At which pressure does the lattice thermal conductivity at 300 K of AlN (wurtzite) reach 401.71 W/(m K), within 7.00 W/(m K)? We answer this with PBEsol calculations in GPAW. The calculations can be set up for the following settings and no others: 0, 5, 10 and 20 GPa.

Starting at 0 GPa gives 313.92 W/(m K). The first result, taken at an end of the range, was too low. This leaves only one direction open. Running with 10 GPa gives 397.94 W/(m K). This falls within the tolerance. The search is complete after two runs.